Search among crystals that contain zinc for a target minimum direct gap

To identify which of 12 crystals that contain zinc had a minimum direct gap of 3.458 eV within 0.070 eV, the candidates were calculated individually with PBEsol in SIESTA 5.4.2. For each candidate, the volume per atom obtained in earlier calculations is listed in the table that follows.

| candidate | structure | volume per atom (Å³) |
|---|---|---|
| Zn3Sn2O5 | R3m | 13.803 |
| ZnSe | zinc blende | 22.958 |
| Mg2ZnO3 | P-6m2 | 11.281 |
| ZnPb4Se5 | I-4m2 | 35.572 |
| MgZnO2 | P-6m2 | 11.255 |
| Mg3ZnO4 | P4/mmm | 9.549 |
| MgZn2Hg2S5 | Imm2 | 22.466 |
| ZnPb2O3 | Immm | 15.252 |
| Zn3CdSe2S2 | R3m | 22.537 |
| MgZn4O5 | C2/m | 9.662 |
| CdZnS2 | P6_3mc | 22.271 |
| ZnGeO3 | Pnma | 9.507 |

Earlier results for crystals that contain zinc showed that those with a larger volume per atom mostly had a smaller minimum direct gap, and this guided the choice of candidates.

The first calculation, for MgZn2Hg2S5, yielded 1.149 eV.

The value lay below the target, so the search moved to a smaller volume per atom. For Mg3ZnO4, with 9.549 Å³, the calculation gave 3.456 eV.

The crystal was therefore the one sought, and the search concluded.